Here the task is to pick, out of 11 crystals that contain zinc, one whose formation energy is -0.48 eV/atom, within 0.04 eV/atom. Each candidate is run separately with LDA in CP2K. The table below lists the volume per atom of each candidate, as known from earlier calculations.

```
candidate,structure,volume per atom (Å³)
ZnCd2S3,Imm2,22.33
Mg5ZnSeS5,P2,22.30
Mg2ZnCdS4,I-42m,21.88
MgZnCd2S4,R3m,22.41
Zn2TeSe,R-3m,20.09
Zn3Se2S,P3m1,20.75
ZrZnO3,R3c,11.30
Zn4Te3Se,Pm,25.91
Zn2HgBiP,P4mm,23.14
ZnSn3O4,Pmm2,16.65
ZnHg2Te3,Imm2,31.55
```

Among crystals that contain zinc, a larger volume per atom mostly goes with a higher formation energy, at least in earlier results. That is a useful guide here.

I began with Zn3Se2S and got a formation energy of -0.76 eV/atom. Since the result is below the target, I picked MgZnCd2S4, with a larger volume per atom of 22.41 Å³, and got -0.91 eV/atom. Here MgZnCd2S4 breaks the rule of thumb, moving away from the target, so more than volume per atom matters. To bring the value up, Zn4Te3Se is next, as its volume per atom is larger (25.91 Å³). The result is -0.47 eV/atom. This crystal matches -0.48 eV/atom within tolerance, which ends the search.